Which of 10 crystals of space group P-4m2 that contain oxygen has a minimum direct gap of 7.6 eV, within 0.2 eV? The minimum direct gap is calculated for one candidate at a time with PBE0@PBE in GPAW. Structure relaxation was done separately, with r2SCAN, before these calculations. The mean atomic mass of each candidate is already known and is listed below.

```
candidate  mean atomic mass (u)
Si3SnO8                   27.58
Mg3CdO4                   31.17
YTaO4                     55.64
LaTaO4                    63.98
Si3GeO8                   23.74
TaAsO4                    53.31
Zn3CdO4                   46.57
TaBiO4                    75.65
ZrSi3O8                   25.29
Zr3HfO8                   48.35
```

The choice follows a trend seen in earlier results for crystals of space group P-4m2 that contain oxygen: where the mean atomic mass is higher, the minimum direct gap is mostly smaller.

For Mg3CdO4, the first candidate, the minimum direct gap comes out as 3.9 eV. The value is below the target, so ZrSi3O8 comes next. Its mean atomic mass, 25.29 u, is lower, and its result is 7.2 eV. Linear estimate: mean atomic mass about 24.58 u. Nearest remaining candidate: Si3GeO8, at 23.74 u. Result: 7.5 eV. The target of 7.6 eV is met by Si3GeO8, at 7.5 eV, after three runs.